Control of the mean nearest-neighbour distance of TiSiO4 (I4_1md) through the biaxial strain in the (100) plane

This section finds the biaxial strain in the (100) plane that gives TiSiO4 (I4_1md) a mean nearest-neighbour distance of 1.793 Å, within 0.001 Å. All runs used MACE-MPA-0 as implemented in MACE 0.3.16. Only -1.5, -0.75, 0, +0.75 and +1.5 % are available as settings for the runs.

The run at 0 % gives 1.806 Å. It is known that stretching a crystal usually moves its atoms apart. The result so far was too high, so the next setting was -0.75 %. This gave 1.800 Å. From a straight line through the last two results, the target lies at about -1.63 %. At -1.5 %, the closest setting, the value is 1.793 Å. The target was 1.793 Å, and this result is within the tolerance. The search ended after three runs.